### CdHgSeS (Ima2): band gap controlled by biaxial strain in the (001) plane

Question: at which biaxial strain in the (001) plane does the band gap of CdHgSeS (Ima2) reach 0.156 eV, within 0.006 eV? Calculations with r2SCAN in VASP answer it. Only the settings 0, +1, +2 and +3 % are available for runs.

First run: +1 %, giving 0.261 eV.

This is too high, and one run does not show which way to go. A second run at +3 % gives 0.160 eV. The target 0.156 eV is met within the tolerance, and the search ends.